One by one, 10 crystals of two elements are calculated with rSCAN in VASP, with the goal of finding an effective hole mass of 0.265 mₑ within 0.050 mₑ. As a starting point, the following table gives the band gap of each candidate, taken from earlier calculations.

```
candidate    structure  band gap (eV)
GeO2          P4_2/mnm           2.29
CsO               Immm           2.10
HfO2              Pnma           3.94
SiSn       zinc blende           0.75
BeSe       zinc blende           3.09
GaAs          wurtzite           0.89
SrCl2         fluorite           5.90
Au2S             Pn-3m           2.44
RuAs2             Pnnm           0.56
BAs           wurtzite           1.34
```

Earlier results give a useful pointer here: among crystals of two elements, those with a larger band gap tend, in most cases, to have a larger effective hole mass as well.

The first candidate is BeSe, and its effective hole mass comes out as 0.368 mₑ.

Since the value is too high, we move to a crystal with a smaller band gap, namely Au2S at 2.44 eV. Its result is 0.487 mₑ.

The result for Au2S moved away from the target, against the rule of thumb, so the band gap is evidently not all that matters. The search continues. Being above the target, this result leads us to BAs, which has a smaller band gap of 1.34 eV. The calculation returns 0.281 mₑ.

Since this result falls within the tolerance, this is the crystal that was sought, found after three runs.